The task is to find which of 15 crystals of four elements has a minimum direct gap of 5.03 eV, within 0.10 eV. We shall calculate the minimum direct gap with HSE06@PBE in GPAW, taking one candidate after another. A separate method, PBEsol, was used to relax the crystal structures before these calculations were run. The table below lists the mean atomic mass of each candidate, which is already known.

```
candidate,structure,mean atomic mass (u)
ZrSn2PbO6,Fm-3m,63.2
Mg3PbTe2Se2,Cm,86.7
Zn4TeSeS2,P-4m2,66.5
Sr2CaMoO6,I4/m,40.7
Cs4PdPtC4,P-3m1,88.1
LiGePO4,I-4,24.9
ZrAl2PbO6,P4/mmm,44.8
LuAl2BiO6,Fm-3m,53.4
NbTlPb2O6,Amm2,80.8
Sr2PtSO6,C2/m,49.8
AlGa3In2N6,P3m1,45.8
LaYAl2S6,R32,47.4
SrLa2ZrO6,P2_1/c,55.3
Ba2CdHgSe4,Pmn2_1,112.9
Ca2ZrSnO6,Amm2,38.6
```

For crystals of four elements, earlier results suggest that the minimum direct gap is mostly smaller where the mean atomic mass is higher. This is our guide in choosing the next candidate.

1. The search starts with LuAl2BiO6, for which we obtain 4.08 eV.
2. The result is below the target, so the next candidate should have a lower mean atomic mass. We choose Ca2ZrSnO6, with 38.6 u, and get 4.98 eV.

The result is near enough to 5.03 eV, and this crystal is the one we wanted.